The task is to find, among 11 crystals of three elements, one whose Debye temperature equals 313 K within 20 K. Calculations with PBEsol in Quantum ESPRESSO are done one candidate at a time.

The table below gives the mean nearest-neighbour distance of each candidate, taken from earlier calculations.

| candidate | mean nearest-neighbour distance (Å) |
|---|---|
| Na3LiH4 (Pm-3m) | 2.322 |
| Mg3CuO4 (Pm-3m) | 2.100 |
| YPb3S4 (Pm-3m) | 2.905 |
| Sr3PbS4 (Pm-3m) | 2.974 |
| TaSi2C3 (I-4m2) | 1.932 |
| BaAl2C2 (P-3m1) | 2.269 |
| AuIrS2 (R-3m) | 2.308 |
| NbRhPb (half-Heusler) | 2.692 |
| SrClF (P4/nmm) | 2.666 |
| Al4SbAs3 (Cm) | 2.479 |
| Cd4Se3S (P3m1) | 2.594 |

The choice is guided by a trend. For crystals of three elements, those with a larger mean nearest-neighbour distance mostly show a lower Debye temperature.

We begin with BaAl2C2. The result is 557 K. Too high. We move to a larger mean nearest-neighbour distance and select NbRhPb, with 2.692 Å. There the value is 273 K. The last two results define a straight line. It reaches the target at a mean nearest-neighbour distance of about 2.632 Å. Among those left, SrClF is closest, at 2.666 Å, and gives 317 K. This crystal meets the requirement, and the search ends.